Out of 14 crystals that contain carbon, we want the one with a minimum optical phonon frequency of 285.3 cm⁻¹, within 9.0 cm⁻¹. Calculations use PBE+D3(BJ) in CP2K 2026.2 and treat one candidate at a time. The mean nearest-neighbour distance of every candidate is already known from previous calculations. The values are collected here:

| candidate | mean nearest-neighbour distance (Å) |
|---|---|
| GeSn4C3 (P-43m) | 2.300 |
| LaC2 (I4/mmm) | 1.736 |
| Ge3C (P3m1) | 2.156 |
| Si3C (R3m) | 2.008 |
| GePb2C (P-4m2) | 2.472 |
| GeSn4C3 (P-4m2) | 2.280 |
| SiC (wurtzite) | 1.877 |
| In2CS (P3m1) | 2.290 |
| SiC (Pnnm) | 1.742 |
| GePb4C3 (P-43m) | 2.419 |
| Si4GeC3 (P-43m) | 1.989 |
| GeSn2C (P-4m2) | 2.377 |
| GePb4C3 (P-4m2) | 2.393 |
| Si2GeC (P-4m2) | 2.061 |

Previous results for crystals that contain carbon indicate that the minimum optical phonon frequency is mostly lower when the mean nearest-neighbour distance is larger. That helps us choose among the candidates. The first candidate is Si4GeC3, and its minimum optical phonon frequency comes out as 204.2 cm⁻¹. As the value falls short of the target, the next candidate is chosen with a smaller mean nearest-neighbour distance. This is SiC (Pnnm) (1.742 Å), which yields 200.8 cm⁻¹. Here the trend breaks down: SiC (Pnnm) ends up further from the target. We keep in mind that the mean nearest-neighbour distance is only a rough guide and continue. With the value too low, the next choice is LaC2, which has a smaller mean nearest-neighbour distance of 1.736 Å and gives 289.6 cm⁻¹. So this is the crystal we were looking for.